In this part we want to find which of 12 crystals of space group Cm that contain oxygen has a volume per atom of 16.53 Å³, within 0.20 Å³. The volume per atom is calculated for one candidate at a time with rev-vdW-DF2 in VASP 6.6.1.

The table below lists the mean atomic mass of each candidate, which we already know.

```
candidate,mean atomic mass (u)
ZnCdGe2O4,48.38
Mg2GePbO4,49.05
ZnSn3O4,60.69
MgCuO2,29.96
Ge3Sn5O8,58.71
MgSn3O4,55.55
ZnPb3O4,93.87
BaSn3O4,69.68
In3Au5O4,116.11
CaSn3O4,57.53
SrSn3O4,63.47
Cu2GeSnO4,47.80
```

For crystals of space group Cm that contain oxygen, a higher mean atomic mass usually goes along with a larger volume per atom, based on earlier results. This helped us choose the next candidate.

The first candidate is MgSn3O4, and its volume per atom comes out as 15.90 Å³. This is too low, so next we tried a crystal with a higher mean atomic mass: ZnSn3O4, whose mean atomic mass is 60.69 u. It gives 16.60 Å³. This crystal fits the target of 16.53 Å³, and the search ends after two runs.